Reaching a wanted band gap in Sc2AlInN4 (P2/m) by adjusting the biaxial strain in the (001) plane

Using PBE in FLEUR MaX-R8.1, we search for the biaxial strain in the (001) plane at which the band gap of Sc2AlInN4 (P2/m) equals 1.35 eV to within 0.01 eV. The crystal structures used here had been relaxed beforehand with LDA. In answering this, we are restricted to the settings at which a run can be made, namely -1.5, -1, -0.5 and 0 %.

Our first run is made at 0 % and returns 1.42 eV. The first run was made at one end of the range of settings, and its value came out too high. Only settings on one side of it are left to try, so we turn next to -1 %, which gives 1.34 eV. This meets the target of 1.35 eV within the tolerance, which brings the search to an end.